Calculations with AM05 in SIESTA 5.4.2 are run on one candidate at a time to find which of 10 crystals that contain chromium has a maximum atomic spin moment of 2.93 μB, within 0.10 μB.

For each candidate, the mean nearest-neighbour distance from earlier calculations is as follows.

| candidate | mean nearest-neighbour distance (Å) |
|---|---|
| Rb3CrBr6 (I4/mmm) | 2.758 |
| CrMoN2 (P4/mmm) | 2.090 |
| KCr2TlF6 (Fm-3m) | 2.254 |
| Cs2CrF6 (Fm-3m) | 2.134 |
| CrInCN (P4/mmm) | 2.226 |
| CrC (rock salt) | 2.014 |
| NbCrS2O10 (P4) | 1.589 |
| Sr2CrFeSe6 (Fm-3m) | 2.630 |
| Ta2NbV2CrC4 (Pm) | 2.056 |
| MnCrP8 (C2) | 2.220 |

The choice is guided by earlier results for crystals that contain chromium: where the mean nearest-neighbour distance is larger, the maximum atomic spin moment is mostly larger too. The search starts with Cs2CrF6, which gives 1.81 μB. Below target. Next is Sr2CrFeSe6, whose mean nearest-neighbour distance is larger, at 2.630 Å. It returns 2.98 μB. Close enough to 2.93 μB, so this crystal is the one looked for.